We want the biaxial strain in the (0001) plane at which CdTe (P3_121) has a volume per atom of 32.39 Å³, give or take 0.05 Å³. To find it we run PBE calculations with GPAW. Keep in mind, though, that runs are possible at -1.5, -0.75, 0, +0.75 and +1.5 % and nowhere in between.

First we try 0 %. That gives 31.94 Å³.

The value so far is too low, and since stretching a crystal usually gives it more volume, the next setting to try is +0.75 %, which gives 32.16 Å³.

Drawing a straight line through the last two points puts the target near +1.53 %, so we go to +1.5 %, the closest available setting, and get 32.39 Å³.

That is within the tolerance of the target, so the search stops here.